We wanted to find the pressure at which Ca3PbO (Pm-3m) had a mean nearest-neighbour distance of 2.5851 Å, give or take 0.0020 Å. For that we ran PBEsol in VASP. Only the settings 0, 1, 2 and 3 GPa are admissible for the calculations.

Our first try was at 0 GPa, which came out at 2.6005 Å.
At this point the value was too high. We knew that pressure usually brings the atoms closer together, so we moved to 1 GPa, which gave 2.5860 Å.
This result was close enough to the target of 2.5851 Å, and the search ended after two runs.